## Matching a chosen surface energy within films that contain indium

The search covers 11 films that contain indium, looking for a surface energy of 0.28 J/m² give or take 0.03 J/m². Each candidate is calculated in turn, with SevenNet-l3i5 in SevenNet. Values of mean nearest-neighbour distance for the candidates come from earlier calculations and are given below.

| candidate | crystal structure | film | mean nearest-neighbour distance (Å) |
|---|---|---|---|
| GaInO3(10-10) | P6_3/mmc | 5.8 Å | 1.976 |
| Ga4InAs5(100) | Imm2 | 6.2 Å | 2.482 |
| GaInSbAs(11-20) | P3m1 | 8.7 Å | 2.563 |
| YGaIn2N4(010) | Cm | 7.1 Å | 2.033 |
| In4SeS5(100) | C2 | 14.6 Å | 2.556 |
| AlInCdO4(11-20) | R3m | 5.0 Å | 1.961 |
| Sc6In2O(111) | Fm-3m | 20.5 Å | 2.428 |
| InBi(100) | P4/nmm | 5.0 Å | 3.199 |
| In2PN(110) | Pmc2_1 | 13.3 Å | 2.245 |
| In2O3(0001) | R-3c | 9.8 Å | 2.104 |
| AlGaIn2P4(010) | Cm | 8.1 Å | 2.410 |

Earlier results suggest a rule for films that contain indium. Those with a larger mean nearest-neighbour distance mostly show a lower surface energy, and the next candidate is picked accordingly.

Starting with In2PN(110), the result is 0.56 J/m².

Too high. The next candidate should have a larger mean nearest-neighbour distance, so GaInSbAs(11-20) (2.563 Å) is tried. It gives 0.40 J/m².

Above the target, so the search moves to a larger mean nearest-neighbour distance. InBi(100), with 3.199 Å, gives 0.25 J/m².

The crystal matches the target of 0.28 J/m², so no further crystals need checking.